A crystal with a maximum zone-centre phonon frequency without LO shift of 158.26 cm⁻¹, within 20.00 cm⁻¹, is sought among 11 crystals of space group P3m1. One candidate at a time is calculated with PBEsol in VASP. The mean nearest-neighbour distance of each candidate is known from earlier calculations. The values are listed below.

| candidate | mean nearest-neighbour distance (Å) |
|---|---|
| NaLi5As2 | 2.5878 |
| CdPbTeSe | 2.7563 |
| YCuTe2 | 2.6753 |
| ZnBeCdSe3 | 2.3637 |
| Ga4B2Sb3As3 | 2.3823 |
| MgMnTe2 | 2.7295 |
| AgInTe2 | 2.7391 |
| Zn5Hg3SeS7 | 2.3718 |
| Zn6CdHgS8 | 2.3513 |
| MoSi3C4 | 1.9028 |
| YScO3 | 2.1526 |

The choice of candidates is guided by earlier results for crystals of space group P3m1. In these, the maximum zone-centre phonon frequency without LO shift is mostly lower when the mean nearest-neighbour distance is larger.

For Zn5Hg3SeS7, the first candidate, the maximum zone-centre phonon frequency without LO shift is 332.27 cm⁻¹. Too high a result calls for a larger mean nearest-neighbour distance. The candidate NaLi5As2, at 2.5878 Å, gives 426.03 cm⁻¹. NaLi5As2 does not follow the rule of thumb, as its result moved away from the target. Other factors besides the mean nearest-neighbour distance play a role. Since the value is too high, CdPbTeSe is taken next for its larger mean nearest-neighbour distance of 2.7563 Å. The result is 169.89 cm⁻¹. This value is within the tolerance. The search ends with this crystal, after three runs.